This section asks which pressure gives CoSi2 (fluorite) an electron mean free path at 300 K of 11.5 nm, within 0.1 nm. Each run is an r2SCAN calculation in the unnamed code. Runs can be carried out at 0, 2, 4 and 8 GPa but not in between or beyond these settings.

At 0 GPa, the starting point, the result is 11.1 nm. Next came 4 GPa, which gave 11.7 nm. It was chosen because the first run, made at the outermost setting, had produced a value that was too low, leaving only the settings on one side. A linear estimate from the last two results puts the target near 2.7 GPa. We therefore run at 2 GPa, the closest available setting, and obtain 11.4 nm. With the result inside the tolerance around the target of 11.5 nm, the search is complete.